Calculations with PBEsol in VASP are used to find out at which pressure the density of InAg3 (Cu3Au type) equals 11.144 g/cm³, to within 0.070 g/cm³. Runs are available only at the following settings: 0, 5, 10, 15 and 20 GPa.

A first run is made at 0 GPa. It gives 10.261 g/cm³. Because pressure raises the density, and the value so far is too low, the workflow moves to 10 GPa. This run gives 11.098 g/cm³. This value matches 11.144 g/cm³ within the tolerance, which ends the search.